Which of 11 crystals that contain lead has an effective electron mass of 0.39 mₑ, within 0.02 mₑ? The effective electron mass is calculated one candidate at a time with PBEsol in FLEUR. For each candidate, the band gap from earlier calculations is shown in the table.

```
candidate           structure  band gap (eV)
MgPbF4                 P4/mmm           3.65
CsPbCl3      cubic perovskite           1.82
CsPbI3       cubic perovskite           1.19
Cs2SnPbCl6               P4/m           1.32
Cs2SnPbCl6             P4/mmm           1.04
CsPbI2Cl                 Pmmm           2.23
BaZr2PbO6                Pmm2           3.35
PbTe                rock salt           0.64
Cs2Pb2I3Br3              Cmmm           1.30
CsPbBr3      cubic perovskite           1.43
SrTi2PbO6              P4/mmm           1.91
```

Among crystals that contain lead, earlier results link a larger band gap to a larger effective electron mass in most cases. We use this to choose.

Cs2SnPbCl6 (P4/mmm) is calculated first. The effective electron mass is 0.20 mₑ. To bring the value up, a crystal with a larger band gap is chosen. This is CsPbCl3 (1.82 eV), which gives 0.25 mₑ. The value is below the target, so we pick a larger band gap. CsPbI2Cl has 2.23 eV and gives 0.77 mₑ. The linear estimate for the band gap is about 1.93 eV. SrTi2PbO6 comes closest among the remaining candidates, at 1.91 eV. Result: 0.61 mₑ. The search ends without a match. Based on the results so far and the search rule, the wanted crystal should have a band gap between 1.82 eV and 1.91 eV. No untried candidate falls in that range. The closest result was for CsPbCl3, at 0.25 mₑ.